The mean nearest-neighbour distance of TiBe (CsCl type) depends on the share of Be replaced by Ga, and r2SCAN runs in VASP 6.6.1 are used to find where it reaches 2.569 Å, within 0.010 Å. The workflow accepts 0, 33.3, 66.7 and 100 % as settings and no others.

At 100 %, the first run yields 2.729 Å.

With the first run at an end of the range and its value too high, only one direction is left to explore. The workflow continues with 66.7 %: 2.638 Å.

From the last two runs, a linear estimate places the target at about 41 %. At 33.3 %, the nearest setting available, the result is 2.569 Å.

At 33.3 % the value is 2.569 Å, which meets the target. The search ends after three runs.